## Finding the biaxial strain in the (11-20) plane that gives Cu (hcp) the in-plane stress I want

The aim is to locate the biaxial strain in the (11-20) plane for which the in-plane stress of Cu (hcp) comes to 3.806 GPa within 0.500 GPa, using ADP in LAMMPS 22 Jul 2025. Keep in mind that the available settings are limited to -2.4, -1.2, +1.2 and +2.4 %.

At -2.4 %, the first result is -4.425 GPa. At this point the result is too low. We know that more stretching needs more tensile stress, so the search moves to +1.2 %, and that run gives 2.321 GPa.

A straight line through the last two runs reaches the target at about +2.0 %. The nearest available setting is +2.4 %, which gives 4.619 GPa. The target of 3.806 GPa lies between the results for +1.2 % and +2.4 %, which are neighbouring settings, but neither result is within the tolerance. The closest is +2.4 % at 4.619 GPa, and a straight line between the two results would reach the target at about +2.0 %.